Finding a crystal with a required shear modulus among crystals that contain molybdenum

This section shows how to search a set of 13 crystals that contain molybdenum for a shear modulus of 106.12 GPa, within 4.00 GPa. The shear modulus of each candidate is calculated in turn with MACE-MPA-0 in MACE. The following table gives the volume per atom for every candidate. These values were obtained in earlier calculations.

```
candidate   structure  volume per atom (Å³)
AgMo5            P2/m                16.045
MoB2         I4_1/amd                 8.684
Zr3MoSi2         Fmm2                17.832
TiRuMo2N4        P3m1                 9.807
WMo3N4          P-3m1                 9.933
Li4Ru3MoP4       Amm2                15.686
Co3Ni3WMo        P3m1                11.754
Ti2TaNbMo4     P2_1/m                16.428
NbCo4Mo         F-43m                12.398
Ta2MoN3           R32                10.618
AlGaMo6          Pm-3                15.366
TaMoC2          P-3m1                11.053
NbMoC          P4/nmm                13.151
```

Earlier results for crystals that contain molybdenum show that those with a larger volume per atom mostly have a lower shear modulus. We use this trend to guide our choice.

The first candidate is Li4Ru3MoP4, with a calculated shear modulus of 31.13 GPa. The result lies below the target. We therefore turn to TaMoC2, which has a smaller volume per atom of 11.053 Å³, and obtain 176.15 GPa. From a straight line through the last two results we estimate a volume per atom of about 13.290 Å³. The best match among the remaining crystals is NbMoC (13.151 Å³), for which we find 130.33 GPa. The result exceeds the target. Following the rule of thumb, we move to a larger volume per atom and calculate AlGaMo6, whose volume per atom is 15.366 Å³. The result is 105.10 GPa. This is the crystal we were looking for, and the search ends here after four runs.